The question is at which pressure the lattice parameter a of Ba2ZrTiO6 (Pmm2) reaches 4.109 Å, within 0.002 Å. This can be answered with calculations using PBE in SIESTA 5.4.2. Runs can be set up at 0, 2, 4 and 6 GPa, but not at any setting other than these.

The first calculation is at 0 GPa and yields 4.140 Å.
Here it helps to recall that pressure usually shortens the lattice parameters. The value is currently too high, so the next run uses 2 GPa and gives 4.124 Å.
A straight line through the last two runs reaches the target at about 3.9 GPa. The nearest available setting is 4 GPa, which gives 4.109 Å.
This result is close enough to 4.109 Å, and the search ends after three runs.